The task is to find, among 11 films that contain gallium, a crystal with an ionisation energy of 8.47 eV, to within 0.10 eV. Each candidate is calculated separately with HSE06@PBE in GPAW. These calculations start from structures relaxed with PBE.

Earlier calculations give the band gap for every candidate. These values are collected in the following table.

| candidate | crystal structure | film | band gap (eV) |
|---|---|---|---|
| GaP(110) | zinc blende | 11.7 Å | 1.9 |
| GaBiO3(001) | C2/m | 13.8 Å | 3.2 |
| Al10Ga5As9P6(100) | – | 10 Å, P at the surface | 1.6 |
| YAlGaN3(100) | P2_1 | 10.2 Å | 2.9 |
| AlGa2SbPN(010) | – | 7 Å, Sb at the surface | 2.2 |
| AlGa2As3(11-20) | P3m1 | 4.1 Å | 2.4 |
| GaN(10-10) | wurtzite | 11.2 Å | 2.6 |
| Al3Ga3Sb3As2P(10-10) | P31m | 6.3 Å | 0.9 |
| NbGaO4(100) | Cmmm | 6.5 Å | 3.7 |
| GaAlSb2(010) | Pmc2_1 | 22.7 Å | 1.1 |
| Ga2O3(100) | C2/m | 6.1 Å | 3.7 |

Earlier results for films that contain gallium suggest a rule. Those with a larger band gap mostly show a higher ionisation energy, and this steers the choice.

The first candidate is GaAlSb2(010). Its ionisation energy comes out as 4.88 eV. The value is too low. Ga2O3(100), with a larger band gap of 3.7 eV, comes next and gives 8.41 eV. The search ends with this crystal, which meets the target after two runs.